Using MACE-MPA-0 in MACE, we calculate the lattice parameter a of In6WO12 (R-3) at several settings of the share of In replaced by Al, looking for the one that gives 8.7288 Å within 0.0500 Å. Runs are available at 0, 50, 83.3 and 100 % and at no other settings.

To begin, we try 0 %. The result is 9.6690 Å. The value from the first run, made at the end of the range, is too high. The remaining settings all lie on one side, so 83.3 % comes next. It yields 9.0107 Å. That was a step the right way but too small. Going on to 100 % gives 8.7005 Å. This is within the tolerance of the target, so the search ends here after three runs.